## Searching crystals that contain gallium for a target maximum zone-centre phonon frequency without LO shift

The search is among 12 crystals that contain gallium. The target is a maximum zone-centre phonon frequency without LO shift of 226 cm⁻¹, within 20 cm⁻¹. Calculations are made singly, with PBE in the unnamed code. Earlier work provides bulk modulus for each candidate, as listed in the following table.

```
candidate          bulk modulus (GPa)
ScGaIn2O6 (P-6m2)                 159
Ga2S3 (R-3c)                       83
Ga4SbAsP2 (Amm2)                   62
Ga3In2Sb5 (C2)                     41
AlGa2As2N (Pm)                     80
Ga3InO6 (R3)                      179
GaBP2 (P3m1)                      103
AlGaBAs3 (P3m1)                    75
Sc3Al2GaN6 (R3)                   153
GaAlP2 (P-4m2)                     80
GaInCu2O4 (P-3m1)                 130
GaIn2As2N (Imm2)                   65
```

It has been found for crystals that contain gallium that, where the bulk modulus is higher, the maximum zone-centre phonon frequency without LO shift is mostly higher as well. This guides the search.

For AlGa2As2N, taken first, a maximum zone-centre phonon frequency without LO shift of 527 cm⁻¹ is found.

Too high a value is found. Next comes Ga3In2Sb5, whose bulk modulus is lower, at 41 GPa. The result is 199 cm⁻¹.

The value is too low. The next candidate, Ga4SbAsP2, has a higher bulk modulus (62 GPa). For it, 329 cm⁻¹ is obtained.

The search ends without a match. From the results so far and the search rule, the wanted crystal should have a bulk modulus between 41 GPa and 62 GPa. No untried candidate falls in this range. The closest result was obtained for Ga3In2Sb5, at 199 cm⁻¹.